**Search over pressure for a target elastic constant C12 in BN (wurtzite)**

To find the pressure at which the elastic constant C12 of BN (wurtzite) comes to 175.6 GPa within 4.0 GPa, we ran PBEsol calculations in VASP. Calculations could be set up at 0, 4, 8 and 16 GPa and at no other settings.

At 0 GPa, the first calculation gave 139.8 GPa. After the first run at the end of the range gave too low a value, the only settings left were on one side of it. We ran 4 GPa next. The result was 151.0 GPa. Drawing a straight line through the last two results put the target near 12.8 GPa. The closest setting we could use was 16 GPa. It gave 184.0 GPa. The results at 4 GPa and 16 GPa bracketed the target. A run at 8 GPa, in between, gave 162.0 GPa. The search ended without a match. The target of 175.6 GPa lay between the results for 8 GPa and 16 GPa, which are adjacent settings, yet both missed the tolerance. 16 GPa came closest at 184.0 GPa. Linear interpolation put the target at about 12.9 GPa.